At which strain along [0001] under uniaxial stress does the transverse strain of BaAlGeH (P3m1) reach −0.224 %, within 0.030 %? PBEsol calculations in Quantum ESPRESSO answer this. No setting other than -1.6, -0.8, +0.8 and +1.6 % can be run.

The first run, at −1.6 %, gives 0.286 %. The value so far is too high. Since a crystal that is stretched in one direction usually shrinks across it, the next setting is +0.8 %, which gives −0.140 %. A linear estimate based on the last two runs gives about +1.27 %. The closest setting available is +1.6 %, with −0.235 %. The result is close enough to −0.224 %, and the search ends here.